Finding a target density among crystals of space group Pm

Which of 14 crystals of space group Pm has a density of 5.4 g/cm³, within 0.2 g/cm³? The density is calculated with PBE in the unnamed plane-wave code, one candidate at a time. The table below lists the mean atomic mass of each candidate, which is already known.

| candidate | mean atomic mass (u) |
|---|---|
| Hf5Ti5Nb2 | 109.8 |
| Co2Ni2SiGe3 | 60.2 |
| TaVO5 | 44.6 |
| NbCrW2AsP | 103.1 |
| Zr2Ta2Si3Ge | 87.7 |
| Pt8Si7Ge | 114.4 |
| PdRu3Si2Ge2 | 76.4 |
| SiGeSn4N8 | 49.1 |
| BaZnSeO | 74.4 |
| SrEuO2 | 67.9 |
| Al3Ga3CoNiPt2 | 79.8 |
| AlGaIn3P5 | 59.6 |
| NbCr2RuCN | 54.0 |
| Co3RuSiGe | 63.1 |

The choice is guided by earlier results for crystals of space group Pm: where the mean atomic mass is higher, the density is mostly higher too.

Starting with Pt8Si7Ge gives 12.2 g/cm³. Above target, so the search moves to a lower mean atomic mass: SiGeSn4N8 at 49.1 u gives 5.4 g/cm³. That matches the target of 5.4 g/cm³, so this is the crystal the search was looking for. Total: two runs.